### Which biaxial strain in the (001) plane gives ZrSi (Pnma) the wanted volume per atom

The volume per atom of ZrSi (Pnma) is to be brought to 17.253 Å³ (tolerance 0.030 Å³) by varying the biaxial strain in the (001) plane. Each run uses PET-MAD-S 1.6 in UPET. Runs can be set up at -2.4, -1.6, -0.8 and 0 %. Intermediate settings are not possible.

Starting at 0 %, the result is 17.703 Å³. Value too high at this point. Because stretching a crystal usually gives it more volume, the correction points toward -0.8 %. Run at -0.8 %: 17.483 Å³. A straight line through the last two runs reaches the target at about -1.64 %. Nearest available setting -1.6 %: 17.263 Å³. That meets the target 17.253 Å³ within tolerance. Search stopped after three runs.